The aim is to determine the biaxial strain in the (001) plane for which AgAuHg2 (Pmm2) attains a mean nearest-neighbour distance of 2.9066 Å, within a tolerance of 0.0020 Å. The calculations are carried out in the unnamed plane-wave code with PBEsol. Calculations are available only at the following settings: -2.25, -1.5, -0.75 and 0 %.

The initial setting is 0 %, and the corresponding result is 2.9324 Å.

So far the result is too high. It is known that stretching a crystal usually moves its atoms apart. The search therefore moves to −1.5 %, which yields 2.9071 Å.

This lies within the tolerance around the target of 2.9066 Å, and the search ends after two runs.